### Selection of a crystal from crystals of space group C2 that contain phosphorus by its bulk modulus

A crystal with a bulk modulus of 189.6 GPa, to within 5.0 GPa, is to be found among 9 crystals of space group C2 that contain phosphorus. Each candidate is calculated in turn with PBE in the unnamed plane-wave code.

Earlier calculations provide the formation energy of every candidate. The values are shown below.

```
candidate    formation energy (eV/atom)
Al2AsP                          -0.5577
Ga6SbAs2P3                      -0.3246
Al5In3As2P6                     -0.4477
Ta4AsP3                         -0.8442
Ga3In2P5                        -0.3454
TaNb3P4                         -1.0239
AlIn7As2P6                      -0.2805
In2AsP                          -0.2364
Ta4As3P                         -0.6345
```

Earlier results for crystals of space group C2 that contain phosphorus show that those with a higher formation energy mostly have a lower bulk modulus. This was used to guide the choice of candidates. Al5In3As2P6 is calculated first. A bulk modulus of 69.8 GPa is obtained. With the result too low, TaNb3P4 is taken next, as its formation energy of -1.0239 eV/atom is lower. It gives 192.4 GPa. The target of 189.6 GPa is matched within the tolerance by this crystal, and the search was closed after two runs.